The aim is to find the share of Cd replaced by Zn at which the density of CdS (zinc blende) reaches 4.2 g/cm³, within 0.1 g/cm³. Calculations with PBEsol in VASP answer this. Only the settings 0, 25, 50, 75 and 100 % were available for the runs.

A first calculation at 75 % returns 4.4 g/cm³. The value exceeds the target. A second run at 25 % is needed to find the direction. It yields 4.7 g/cm³.

That step led away from the target. So the next setting is 100 %, in the opposite direction. The result is 4.2 g/cm³. The tolerance is met, and the search stops after three runs.